Find which of 15 crystals that contain antimony has an elastic constant C11 within 8.0 GPa of 246.1 GPa. Each candidate is calculated in turn, using PET-OMat-S in UPET 0.3.1. The following table lists the mean nearest-neighbour distance for each candidate, taken from earlier calculations.

| candidate | structure | mean nearest-neighbour distance (Å) |
|---|---|---|
| Al3Ga3SbP5 | P3m1 | 2.409 |
| Li2TaSbO6 | P4/m | 2.063 |
| Zr4Co4Sb3As | P-43m | 2.603 |
| Ni6SbSe2 | I4mm | 2.423 |
| Ga5Sb4P | R3m | 2.593 |
| AlCdSbSe | R3m | 2.579 |
| La2AgAuSb4 | P-4m2 | 3.055 |
| Co3Pd3Sb2 | P4mm | 2.646 |
| Zr2Co2SbAs | R3m | 2.532 |
| Sr2AgAuSb2 | P-6m2 | 3.013 |
| Fe2Pt2SnSb | R3m | 2.658 |
| Ba2VSbO6 | P4/mmm | 2.187 |
| Ga3In2Sb5 | R3m | 2.728 |
| AlIn2SbAs4 | P3m1 | 2.633 |
| Cu2BiSb | P-6m2 | 2.658 |

Earlier results suggest that, for crystals that contain antimony, a larger mean nearest-neighbour distance usually comes with a lower elastic constant C11, so we choose accordingly.

Candidate 1 is Ga5Sb4P, with an elastic constant C11 of 90.9 GPa.

Too low, so Li2TaSbO6 is tried next, with its smaller mean nearest-neighbour distance of 2.063 Å. Result: 244.0 GPa.

That matches the target within the tolerance, and the search is complete after two runs.